Calculations with r2SCAN, performed in the unnamed plane-wave code, were used to establish at which thickness of a film with (111) faces the mean nearest-neighbour distance of Co (fcc) came to 2.447 Å within a tolerance of 0.004 Å. Runs were possible only at the following settings: 4.1, 8.1, 12.2 and 16.2 Å.

Starting at 12.2 Å, the calculation gave a value of 2.434 Å.

The result fell short of the target. With only one run, the direction of change was not yet known, so a further run was made at 16.2 Å, which gave 2.446 Å.

This value satisfied the tolerance set for the target, and the search finished after two runs in total.